# Selection of a crystal with a specified formation energy from crystals that contain tantalum

The search concerned 11 crystals that contain tantalum. A formation energy of -0.42 eV/atom, with a tolerance of 0.03 eV/atom, was to be found, and the candidates were calculated one at a time at the MACE-MPA-0 level with MACE. For each candidate, the mean nearest-neighbour distance was determined in earlier calculations. These values are listed in the following table.

```
candidate,structure,mean nearest-neighbour distance (Å)
TaVCN,Cm,2.138
Ta4AsP3,Cm,2.521
Ta4Al11Rh,C222,2.661
TaNb3C2N2,Pm,2.222
Ti2TaAl6,C222,2.722
Ta2NbGe6,C222,2.694
Ta3NbSe10,Cm,2.482
TaMo2B6,P6/mmm,1.986
Ta2Te5,I4/mmm,2.658
Mg2ScTaO6,Fm-3m,2.154
TiTaS4,Cmmm,2.400
```

In earlier results for crystals that contain tantalum, candidates with a larger mean nearest-neighbour distance mostly showed a higher formation energy as well. The search is directed accordingly. The calculations began with Mg2ScTaO6, whose formation energy came out as -2.64 eV/atom. A result below the target was obtained, so Ti2TaAl6 was selected, having a larger mean nearest-neighbour distance of 2.722 Å. The calculation gave -0.20 eV/atom. A linear estimate from the last two results placed the target at a mean nearest-neighbour distance of about 2.671 Å. The nearest candidate left was Ta4Al11Rh (2.661 Å), which gave -0.37 eV/atom. Drawing a straight line through the previous two results pointed to a mean nearest-neighbour distance of about 2.643 Å. Among those left, Ta2Te5 (2.658 Å) was closest. Its result was 0.16 eV/atom. Against expectation, the value for Ta2Te5 lies further from the target. Evidently the mean nearest-neighbour distance does not determine the outcome alone. The search was continued. Since the last result was too high, a candidate with a smaller mean nearest-neighbour distance was taken. For Ta3NbSe10 (2.482 Å), -0.43 eV/atom was obtained. This crystal meets the tolerance and is recorded as the result of the search, which required five runs.